Matching a wanted transverse speed of sound within crystals of space group Immm

Among 8 crystals of space group Immm, we are looking for a transverse speed of sound of 2.64 km/s, within 0.09 km/s, calculating one candidate after another with SevenNet-0 in SevenNet.

Below is the mean atomic mass for every candidate, known before the search starts.

| candidate | mean atomic mass (u) |
|---|---|
| Sc4AlN5 | 28 |
| Y2TaP3O | 67 |
| Sc4GaN5 | 32 |
| Sc2TaNbO8 | 41 |
| Zr4NbN5 | 53 |
| Sc4InN5 | 36 |
| W2MoSi6 | 70 |
| HfTi4N5 | 44 |

Previous calculations on crystals of space group Immm show a pattern: where the mean atomic mass is higher, the transverse speed of sound is mostly lower. This steers our choice. The first candidate is Sc4InN5, and it gives 4.35 km/s. The result is above the target, so the next pick has a higher mean atomic mass. That is Y2TaP3O, with 67 u, and it gives 2.57 km/s. With that, we have found the crystal we wanted, and no further candidates need checking.